Problem: which of 12 crystals of three elements has a minimum direct gap of 4.134 eV, within 0.200 eV? The minimum direct gap is calculated for one candidate at a time with HSE06+D3(BJ) in VASP 6.6.1. Before these calculations, all structures were relaxed with a different method, r2SCAN+D3(BJ).

We start from the mean atomic mass, which is known for all candidates:

```
candidate,structure,mean atomic mass (u)
P8Se11S,P1,57.4
H16C11O2,P-1,6.2
WMo2S6,P-6m2,63.1
InH2N,P3m1,32.7
H2Se6C7,P-1,37.3
Te6H2C7,P-1,56.8
H8C9S,P2_1/c,8.2
HfTeSe,P2_1/m,128.4
Sb2AsS2,C2/m,76.5
Sb2TeSe2,C2/m,105.8
ZrMo2O8,C2/m,37.4
GaH2N,P3m1,21.4
```

Here we rely on earlier results for crystals of three elements, in which a higher mean atomic mass mostly goes together with a smaller minimum direct gap.

A first calculation on Te6H2C7 returns 1.104 eV. Too low, then. Next is H16C11O2, whose mean atomic mass of 6.2 u is lower, and it yields 4.061 eV. This is the crystal we were looking for, so the search ends.